# Co2AgPd (P-6m2): locating a target uniaxial stress as a function of strain along [1-100] under uniaxial stress

A target uniaxial stress of -2.7 GPa for Co2AgPd (P-6m2), within 0.3 GPa, is approached by varying the strain along [1-100] under uniaxial stress, with each run computed using MACE-MPA-0 in MACE 0.3.16. Only the settings -1.6, -0.8, +0.8 and +1.6 % were accessible to the calculations.

An initial run at +1.6 % yields 2.7 GPa.
+0.8 % was tried next, because the value so far was too high and more stretching needs more tensile stress. It gave 1.4 GPa.
The target is estimated at roughly -1.72 % by a straight line through the last two points. The calculation is performed at the nearest available setting, -1.6 %, giving -2.8 GPa.
This result is within the tolerance, so the search was concluded.